For Ga7Te10 (R32), the pressure was sought at which the volume per atom equalled 26.82 Å³ to within 0.20 Å³. The runs used PET-MAD-S 1.6 in UPET. The set of settings at which runs could be made was restricted to 0, 2, 4, 6 and 8 GPa.

A first calculation was made at 0 GPa. The result was 32.30 Å³. At this point the result was too high. It is known that pressure lowers the volume per atom. The search therefore moved to 2 GPa, which gave 29.96 Å³. A straight line through the last two runs reached the target at about 4.7 GPa. The nearest setting available was 4 GPa, which gave 28.45 Å³. From the last two runs, a linear estimate placed the target near 6.2 GPa. The nearest available setting, 6 GPa, gave 27.35 Å³. The last step had gone the right way but not far enough, so the next run was made at 8 GPa, further on. It gave 26.47 Å³. No setting satisfied the tolerance. The results for the neighbouring settings 6 GPa and 8 GPa enclosed the target of 26.82 Å³, and the closer one was for 8 GPa, at 26.47 Å³. A straight line through both results crossed the target at about 7.2 GPa.